## A search over crystals of three elements for a target band gap

Among 11 crystals of three elements, which one has a band gap close to 2.909 eV? We accept anything within 0.200 eV. Each run is an HSE06@PBE calculation in GPAW. One point on the geometry. The structures come from an earlier relaxation with PBEsol. For each candidate, the mean atomic mass is already known. Here it is:

| candidate | structure | mean atomic mass (u) |
|---|---|---|
| ZnGa2Te4 | I-4 | 102.2 |
| Ba4S3O | Pm-3m | 82.7 |
| SrInAs | P3m1 | 92.5 |
| Mg3SbH3 | Pm-3m | 28.2 |
| BaLiH3 | cubic perovskite | 29.5 |
| Rb4Cl3F | Pm-3m | 58.4 |
| Al3NO3 | R-3m | 20.4 |
| GaAlN2 | R-3m | 31.2 |
| BiSbSe3 | Pnma | 113.5 |
| In4Se5S | P1 | 88.6 |
| AgBiF4 | Pmn2_1 | 65.5 |

Earlier results for crystals of three elements show a trend. Those with a higher mean atomic mass mostly have a smaller band gap. We use this to guide the choice.

The first candidate is SrInAs. Its band gap comes out at 0.577 eV.

We fell short. So we pick Rb4Cl3F, which has a lower mean atomic mass of 58.4 u. The result is 6.472 eV.

Use the last two results for a linear estimate. It gives a mean atomic mass near 79.0 u. The best match left is Ba4S3O, at 82.7 u, which gives 2.852 eV.

That result falls inside the tolerance. The search ends here with this crystal, after three runs.